The goal here is to find the biaxial strain in the (001) plane at which WMo3 (P2/m) has a volume per atom of 15.32 Å³, within 0.02 Å³. We answer this with PBEsol, using VASP. The runs can only be made at the following settings: -0.75, 0, +0.75 and +1.5 %.

A first calculation at 0 % yields 15.44 Å³. At this point the value is too high. It is known that stretching a crystal usually gives it more volume, so the search moves to -0.75 %. The result there is 15.32 Å³. With this result close enough to 15.32 Å³, the search ends after two runs.